# Searching crystals of space group P222_1 for a given formation energy

Which of these 8 crystals of space group P222_1 has a formation energy of -0.340 eV/atom, within 0.040 eV/atom? We'll check them one by one, using HSE06 in VASP.

First, the volume per atom of each candidate. These come from earlier calculations.

| candidate | volume per atom (Å³) |
|---|---|
| AlGaAg2S4 | 21.524 |
| GeSnS4 | 26.947 |
| Sc2CuAgS4 | 22.742 |
| ScInAu2S4 | 24.765 |
| CaMgPb2P4 | 28.459 |
| ScInCu2S4 | 21.378 |
| ScInAg2S4 | 24.618 |
| Li2ScInS4 | 22.856 |

Earlier results on crystals of space group P222_1 tell us something. Volumes per atom and formation energies mostly rise together there. A larger volume per atom points to a higher formation energy. That guides the search.

Let's begin with Sc2CuAgS4. We get -1.303 eV/atom. Below target. Next is CaMgPb2P4, whose volume per atom is larger, at 28.459 Å³. We get -0.204 eV/atom. A linear estimate from the last two results says: volume per atom near 27.752 Å³. The nearest candidate left is GeSnS4, with 26.947 Å³. Result: -0.362 eV/atom. That does it. The value for GeSnS4 is -0.362 eV/atom, within range of -0.340 eV/atom.